**A crystal with a set work function, chosen from films that contain fluorine**

One candidate at a time, PBEsol calculations in VASP give the work function of 10 films that contain fluorine, with the aim of reaching 3.85 eV within 0.10 eV.

Earlier calculations provide the mean nearest-neighbour distance for every candidate, as listed in the table.

```
candidate,crystal structure,film,mean nearest-neighbour distance (Å)
CuF2(010),P2_1/c,9.3 Å,1.913
LiAgF2(10-10),R-3m,3.4 Å,1.909
ZnCdNF(11-20),P3m1,10.2 Å,2.045
K2PdF4(001),I4/mmm,12.8 Å,2.258
CdCoF4(010),Cmmm,13.9 Å,2.058
MgFeF4(100),Cmmm,10.0 Å,1.979
TiOF(0001),R-3m,11.5 Å,2.087
BaAgF6(11-20),R-3m,11.3 Å,2.076
NbSbF(11-20),R3m,4.6 Å,2.342
Cd2NF(11-20),R-3m,3.5 Å,2.210
```

Since earlier results for films that contain fluorine show that those with a larger mean nearest-neighbour distance mostly have a smaller work function, the mean nearest-neighbour distance of each candidate offered a guide to where its work function would lie.

Starting with LiAgF2(10-10), the calculation gives 4.91 eV. This is above the target, and MgFeF4(100) is chosen next for its larger mean nearest-neighbour distance of 1.979 Å. It yields 5.45 eV. The rule of thumb does not hold for MgFeF4(100), whose result moved away from the target. Other factors besides the mean nearest-neighbour distance play a part, and the search goes on. With the value too high, a candidate with a larger mean nearest-neighbour distance follows. BaAgF6(11-20), whose mean nearest-neighbour distance is 2.076 Å, gives 7.76 eV. With BaAgF6(11-20), the result moved in the wrong direction, so the mean nearest-neighbour distance does not fully determine the outcome. The search continues from here. With the value too high, a candidate with a larger mean nearest-neighbour distance follows. NbSbF(11-20), whose mean nearest-neighbour distance is 2.342 Å, gives 3.79 eV. This crystal is the one that was looked for, and the search ends after four runs.